The aim was to find the strain along [001] under uniaxial stress at which the uniaxial stress of NbH2 (fluorite) reached 4.486 GPa, within 0.500 GPa. Calculations with PBEsol in the unnamed plane-wave code were used to answer this. Runs were possible only at the following settings: -2.4, -1.2, +1.2 and +2.4 %.

Starting at -2.4 %, the calculated value was -4.618 GPa. The run left the value too low. As more stretching needs more tensile stress, the setting was moved to +1.2 %, and the result was 2.274 GPa. From the last two runs, a linear estimate placed the target near +2.4 %. The nearest available setting, +2.4 %, gave 4.507 GPa. This value was accepted as within the tolerance, which ended the search.